Here the biaxial strain in the (100) plane is varied until the volume per atom of Si2GeN4 (Pm) comes to 10.7 Å³, allowing 0.1 Å³ either way. Each run is a PET-OMat-S+D3(BJ) calculation in UPET. Of all the settings one might want, only -2.4, -1.6, -0.8 and 0 % can actually be computed.

The first calculation is at 0 % and yields 11.1 Å³. The value so far is too high. Since stretching a crystal usually gives it more volume, the next setting to try is -0.8 %, which gives 11.0 Å³. The change was in the right direction, only too small. Continuing to -1.6 % gives 10.9 Å³. The result moved toward the target but did not reach it. A run further along, at -2.4 %, gives 10.7 Å³. This result is close enough to 10.7 Å³, and the search ends after four runs.